### Biaxial strain in the (0001) plane as a control on the density of ZrS2 (CdI2 type)

The task was to find the biaxial strain in the (0001) plane that brought the density of ZrS2 (CdI2 type) to 4.298 g/cm³, within 0.020 g/cm³. Calculations were done with PBE+D3(BJ) in GPAW. The available runs covered -4.5, -3, -1.5 and 0 % and no other settings.

At 0 %, the first result was 3.969 g/cm³. −3 % came next and gave 4.174 g/cm³. It was chosen because the value had been too low and stretching a crystal usually lowers its density. From a straight line through the last two points, the target lay at about −4.8 %. The run at −4.5 %, the nearest setting, gave 4.289 g/cm³. The value was within the tolerance, which ended the search.

The table below lists all runs described above, in the order in which they were made.

| strain (%) | density (g/cm³) |
|---|---|
| 0 | 3.969 |
| −3 | 4.174 |
| −4.5 | 4.289 |